### Screening crystals of space group Cmmm for a target maximum zone-centre phonon frequency without LO shift

This search looks among 13 crystals of space group Cmmm for one whose maximum zone-centre phonon frequency without LO shift is 460 cm⁻¹ within 20 cm⁻¹, calculating candidates one by one with MACE-MPA-0 in MACE 0.3.16.

For each candidate, the volume per atom has already been calculated, and these values are collected in the following table.

| candidate | volume per atom (Å³) |
|---|---|
| HfWSi4 | 14.5 |
| Ti2SnPb3O9 | 13.0 |
| Si2GeSnO8 | 9.5 |
| Al4Ni3Pt | 12.7 |
| La3Al2FeO9 | 11.5 |
| La3Al2RuO9 | 11.6 |
| Al2CoCuRu2 | 12.9 |
| CoW7 | 15.5 |
| IrRuO4 | 11.0 |
| Fe5Pt2Ru | 13.3 |
| NbInO4 | 13.0 |
| Cr2MoO9 | 14.5 |
| ScPO4 | 9.7 |

Since earlier results for crystals of space group Cmmm show a larger volume per atom mostly accompanying a lower maximum zone-centre phonon frequency without LO shift, the search among them relied on this tendency. Starting with Si2GeSnO8, the calculated maximum zone-centre phonon frequency without LO shift is 870 cm⁻¹. With the result too high, the search moves to Fe5Pt2Ru, whose volume per atom of 13.3 Å³ is larger, and obtains 214 cm⁻¹. A straight line through the last two results puts the target at a volume per atom of about 11.9 Å³. Of the remaining candidates, La3Al2RuO9 comes closest (11.6 Å³), and it gives 743 cm⁻¹. The straight line through the last two points reaches the target at a volume per atom near 12.5 Å³, and Al4Ni3Pt, whose volume per atom of 12.7 Å³ is closest among those left, yields 355 cm⁻¹. After four runs, no untried candidate remains with a volume per atom between 11.6 Å³ and 12.7 Å³, which is the interval where the results and the guiding rule place the wanted crystal. Of the crystals computed, Al4Ni3Pt came closest, with 355 cm⁻¹.